At which biaxial strain in the (001) plane does the minimum direct gap of ZnCdTe2 (P-4m2) come to 0.83 eV, within 0.01 eV? Calculations with LDA, carried out in GPAW, are used to answer this. Only the settings 0, +1.2, +2.4 and +3.6 % are available for the runs.

Starting at 0 %, the calculation gives 0.87 eV. The first run, at the extreme setting, gave a value that was too high, which leaves only one direction open. The run at +2.4 % comes next and yields 0.83 eV. The result agrees with the target of 0.83 eV within the tolerance, so the search is complete after two runs.